Goal: an in-plane stress of -0.99 GPa for Sn3Te2Se4 (P-3m1), within 0.20 GPa, by adjusting the biaxial strain in the (0001) plane. Calculations: PBE+D3(BJ), VASP. I have -2, -1, +1 and +2 % to choose from when setting up runs, and nothing in between.

I began with +1 % and got 0.69 GPa. The result so far is too high. Since more stretching needs more tensile stress, I moved to -2 %, which gives -1.90 GPa. A straight line through the last two runs reaches the target at about -0.9 %. The nearest setting available is -1 %, which gives -0.90 GPa. This meets the target of -0.99 GPa within the tolerance, and I stopped after three runs.